Among 10 crystals that contain selenium, I wanted one with a density of 5.543 g/cm³, to within 0.100 g/cm³. The density was calculated with r2SCAN in the unnamed plane-wave code for one candidate at a time.

This table gives the mean atomic mass of each candidate, known before the search.

```json
[
  {"candidate": "Na3SbSe2S2", "structure": "Fmm2", "mean atomic mass (u)": 51.6},
  {"candidate": "CdHgSeS", "structure": "Pmm2", "mean atomic mass (u)": 106.0},
  {"candidate": "Hg5TeSeS3", "structure": "R3m", "mean atomic mass (u)": 130.6},
  {"candidate": "Li2YSbSe4", "structure": "P2/m", "mean atomic mass (u)": 67.6},
  {"candidate": "Zn5Te2Se3", "structure": "R3m", "mean atomic mass (u)": 81.9},
  {"candidate": "Ge3Se2S", "structure": "C2/m", "mean atomic mass (u)": 68.0},
  {"candidate": "Y4Cu4Se3SO4", "structure": "I4mm", "mean atomic mass (u)": 58.9},
  {"candidate": "Cu4SeC4S3N4", "structure": "R3m", "mean atomic mass (u)": 33.3},
  {"candidate": "Zn3BeSe4", "structure": "P-43m", "mean atomic mass (u)": 65.1},
  {"candidate": "CdCu2SiSe2S2", "structure": "Fmm2", "mean atomic mass (u)": 61.2}
]
```

Among crystals that contain selenium, a higher mean atomic mass has mostly gone with a higher density in earlier results, so I let that guide which candidate to try.

1. I began with Hg5TeSeS3 and got 7.604 g/cm³.
2. To bring the value down I chose Zn5Te2Se3, with a lower mean atomic mass (81.9 u). It gives 5.433 g/cm³.
3. Since the result is below the target, I picked CdHgSeS, with a higher mean atomic mass of 106.0 u. Its result is 6.424 g/cm³.

After three runs, the search ends without a match. Going by the results so far and the rule I used to pick candidates, the crystal I am after should have a mean atomic mass between 81.9 u and 106.0 u, but none of the untried candidates falls in that range. The closest I got was Zn5Te2Se3, at 5.433 g/cm³.